**The density across crystals of three elements: a search for a set value**

Among 11 crystals of three elements, one with a density of 5.6 g/cm³ to within 0.1 g/cm³ is sought. Candidates are calculated one after another, using rev-vdW-DF2 in CP2K.

For each candidate, the mean atomic mass is known in advance. The values are as follows.

```json
[
  {"candidate": "GeSn2Se3", "structure": "P-3m1", "mean atomic mass (u)": 91},
  {"candidate": "WMo3S8", "structure": "Pmm2", "mean atomic mass (u)": 61},
  {"candidate": "BaGeBr4", "structure": "P4/nmm", "mean atomic mass (u)": 88},
  {"candidate": "WMo3Se8", "structure": "P-6m2", "mean atomic mass (u)": 92},
  {"candidate": "ZrGeSb", "structure": "P4/nmm", "mean atomic mass (u)": 95},
  {"candidate": "PtSnSe4", "structure": "C2/m", "mean atomic mass (u)": 105},
  {"candidate": "In2Te2S", "structure": "R3m", "mean atomic mass (u)": 103},
  {"candidate": "NbWS4", "structure": "Cm", "mean atomic mass (u)": 67},
  {"candidate": "PtSnS4", "structure": "C2/m", "mean atomic mass (u)": 74},
  {"candidate": "SrAg2Ge2", "structure": "I4/mmm", "mean atomic mass (u)": 90},
  {"candidate": "Cd2SeS", "structure": "Amm2", "mean atomic mass (u)": 84}
]
```

Among crystals of three elements, a higher mean atomic mass has in earlier results mostly gone with a higher density, and the choice is made accordingly.

The first candidate is WMo3Se8, with a calculated density of 7.3 g/cm³. The result is too high. The next candidate therefore has a lower mean atomic mass: WMo3S8, at 61 u, which gives 5.6 g/cm³. This lies within the tolerance, which identifies this crystal as the one sought.